Among 10 crystals that contain tellurium, one with a band gap of 3.375 eV is sought. The tolerance is 0.100 eV. Candidates are calculated one after another with G0W0@PBEsol in VASP 6.6.1. These calculations start from structures relaxed with PBEsol. Each candidate appears below with its known mean atomic mass.

```
candidate             mean atomic mass (u)
BaTe3 (P-42_1m)                        130
Mg4TeSe2S (I-42m)                       52
Rb2Te (antifluorite)                   100
Mg4TeSeS2 (P3m1)                        46
GeTe (rock salt)                       100
Tl3SbTe3 (R3m)                         160
Na2Te (antifluorite)                    58
Li2Te (antifluorite)                    47
CsRbTeSe4 (Cm)                          95
K2Te (antifluorite)                     69
```

Among crystals that contain tellurium, a higher mean atomic mass mostly goes with a smaller band gap. The search uses this to pick candidates.

A first calculation for K2Te yields a band gap of 3.644 eV. Too high a value calls for a higher mean atomic mass. The next candidate is Rb2Te, at 100 u. The result is 3.358 eV. This value is close enough to the target. No further crystal is checked.